Selection of crystals that contain chlorine by effective hole mass

Among 9 crystals that contain chlorine, one with an effective hole mass of 0.497 mₑ, within 0.100 mₑ, was sought. Each candidate was calculated in turn with LDA in Quantum ESPRESSO. All crystal structures came from an earlier relaxation with PBE+D3(BJ).

Before the search, the band gap of each candidate was already known from earlier calculations:

| candidate | band gap (eV) |
|---|---|
| ZrTi3N4Cl4 (Cmm2) | 0.75 |
| K2CaH2Cl2 (P4/mmm) | 3.16 |
| Cu2ICl (P4mm) | 0.79 |
| ZrNCl (R-3m) | 1.70 |
| Cs2CaH2Cl2 (P4/mmm) | 3.44 |
| HfNCl (R-3m) | 2.11 |
| LaNbN2Cl2 (R3m) | 1.64 |
| HfTi3N4Cl4 (Cmm2) | 0.74 |
| Zr2BrN2Cl (R3m) | 1.54 |

The choice of the next candidate was guided by earlier results for crystals that contain chlorine: in these, a larger band gap was mostly found together with a larger effective hole mass.

The first candidate was Zr2BrN2Cl, with an effective hole mass of 0.968 mₑ. Since the value was too high, Cu2ICl was calculated next, as its band gap of 0.79 eV was smaller. The result was 0.565 mₑ. This crystal satisfied the target within the tolerance, and no further candidates were checked.